Target band gap within a set of crystals that contain magnesium

Among 12 crystals that contain magnesium, one is sought whose band gap equals 4.0 eV to within 0.2 eV. Calculations with r2SCAN in Quantum ESPRESSO 7.5 are made for a single candidate at a time. The geometries used here are not relaxed with the same method as the properties. They come from an earlier relaxation with PBE. The candidates, with their previously known mean atomic masses, are these:

```
candidate,mean atomic mass (u)
MgHgO2 (P3m1),64.2
Mg2Zn2CdO5 (R3m),37.2
MgZn2CdO4 (P3m1),41.4
BaMgC2O6 (R-3c),28.2
MgSc4ZnN4F4 (F-43m),28.7
MgSiN2 (R-3m),20.1
MgS (rock salt),28.2
MgO (Pm-3n),20.2
MgZn3S4 (Pmm2),43.6
LaMg2TaO6 (C2/m),46.4
SrLi2MgP2O8 (P-3),22.6
MgTi2O5 (Cmcm),25.0
```

Among crystals that contain magnesium, a higher mean atomic mass has mostly gone with a smaller band gap in earlier results. This trend is used to choose which candidate to try.

MgHgO2 is taken first, and its band gap is 0.0 eV. This is too low, so a crystal with a lower mean atomic mass comes next: Mg2Zn2CdO5, whose mean atomic mass is 37.2 u. It gives 1.3 eV. With the value below the target, a candidate with a lower mean atomic mass is needed, and MgO (Pm-3n) (20.2 u) gives 3.3 eV. The value falls short of the target, so the next candidate should have a lower mean atomic mass. MgSiN2, at 20.1 u, gives 4.8 eV. The search ends without a match. Judging by the results so far and the rule used to guide the search, the sought crystal should have a mean atomic mass between 20.1 u and 20.2 u, yet none of the untried candidates falls within that range. The closest result was that of MgO (Pm-3n), at 3.3 eV.